### Searching crystals that contain gallium for a target estimated Vickers hardness

Candidates from a set of 11 crystals that contain gallium are calculated one at a time with MACE-MPA-0 in MACE 0.3.16, until one shows an estimated Vickers hardness of 3.14 GPa within 0.40 GPa.

Earlier calculations report the formation energy of all candidates, and the table below summarises these values.

```
candidate,structure,formation energy (eV/atom)
AlGa2In2Sb5,Cm,-0.14
GaIn6P7,R3,-0.25
Al4GaInN6,Cm,-1.03
AlGa2In3P6,Cm,-0.34
AlGa3Sb3As,P3m1,-0.19
AlGaSbP,Pmm2,-0.29
Ga2PN,P-4m2,-0.23
Al2Ga2Sb3As,P-4m2,-0.20
AlGa4N5,I-4,-0.71
Ga3In2P5,R3m,-0.32
GaAl3As4,P3m1,-0.45
```

For crystals that contain gallium, earlier results link a higher formation energy to a lower estimated Vickers hardness in most cases, which directs the search.

For AlGaSbP, the first candidate, we obtain an estimated Vickers hardness of 5.04 GPa. Since the result is too high, the next candidate has a higher formation energy. For AlGa2In2Sb5 (-0.14 eV/atom), we obtain 3.31 GPa. With this result, the search finds the crystal that matches the target of 3.14 GPa.